# Searching films that contain oxygen for a given electron affinity

This entry searches 9 films that contain oxygen for one with an electron affinity of 1.887 eV, within 0.100 eV. Each candidate is calculated in turn with vdW-DF-cx in SIESTA. The structures used here come from an earlier relaxation with PBEsol.

For each candidate, the band gap is known from earlier calculations:

| candidate | crystal structure | film | band gap (eV) |
|---|---|---|---|
| HfSiO4(110) | F-43m | 8.7 Å | 0.825 |
| MgZnO2(010) | C2/m | 4.5 Å | 0.231 |
| ZrHfO4(110) | I4_1/a | 3.6 Å | 3.644 |
| La2O3(001) | P-3m1 | 18.1 Å | 3.920 |
| ZrTiO4(001) | P2_1 | 10.1 Å | 2.687 |
| TaPO5(100) | P4/nmm | 9.7 Å | 2.469 |
| TaVO5(010) | P2_1/m | 5.6 Å | 2.045 |
| InAgO2(11-20) | R-3m | 6.6 Å | 0.601 |
| NaNiO2(100) | C2/m | 5.0 Å | 0.231 |

For films that contain oxygen, earlier results point to a simple pattern: the band gap and the electron affinity tend to move in opposite directions. A larger band gap mostly means a smaller electron affinity, and the choice follows from that.

Starting with TaVO5(010), the calculation gives 4.678 eV. That is above the target. Next comes La2O3(001), with a larger band gap of 3.920 eV, and it gives 1.509 eV. A linear estimate from the last two results points to a band gap of about 3.696 eV. ZrHfO4(110), at 3.644 eV, is the nearest of those left, and its result is 2.367 eV. After three runs, the search ends without a match. The results so far and the rule that guided the search point to a band gap between 3.644 eV and 3.920 eV, but none of the untried candidates falls in that range. The closest result was that of La2O3(001), at 1.509 eV.